## Screening crystals of space group P-3m1 for a given minimum direct gap

One candidate at a time, r2SCAN+D3(BJ) calculations in VASP give the minimum direct gap of 9 crystals of space group P-3m1, until one reaches 1.14 eV within 0.07 eV. Known from earlier work, the volume per atom of each candidate is shown below.

```
candidate  volume per atom (Å³)
PtSnSe4                    23.7
Sb2Te3                     33.3
TiP2O6F2                   12.4
BeSe                       18.3
MoTeSe                     22.9
SrMg2Bi2                   31.6
CuI                        26.1
TiAs2O6F2                  13.7
TiN2O6F2                   10.7
```

Among crystals of space group P-3m1, a larger volume per atom has mostly gone with a smaller minimum direct gap in earlier results, and the search uses this.

We begin with TiN2O6F2. Its minimum direct gap comes out as 1.67 eV.

The last value is too high. A larger volume per atom points to TiAs2O6F2, at 13.7 Å³, which gives 2.91 eV.

Against the rule of thumb, TiAs2O6F2 lies further from the target. Other factors than the volume per atom play a part, and we go on. Since the value exceeds the target, PtSnSe4 follows, with a larger volume per atom of 23.7 Å³. It yields 1.21 eV.

PtSnSe4 reaches 1.21 eV, which meets the target of 1.14 eV. This took three runs in total.